## Finding the biaxial strain in the (0001) plane that gives Cs2O (R-3m) a chosen maximum zone-centre phonon frequency without LO shift

At which biaxial strain in the (0001) plane does the maximum zone-centre phonon frequency without LO shift of Cs2O (R-3m) reach 293.98 cm⁻¹, within 0.90 cm⁻¹? Calculations with revPBE+D3(BJ) in SIESTA answer the question. Calculations are available only at -2.25, -1.5, -0.75 and 0 %.

At 0 %, the first calculation gives 286.84 cm⁻¹. At the first setting, which lies at the edge of the range, the value was too low. The search continues on the only side left, with -0.75 %, and the result is 293.90 cm⁻¹. The target is reached within the tolerance, and the search finishes here.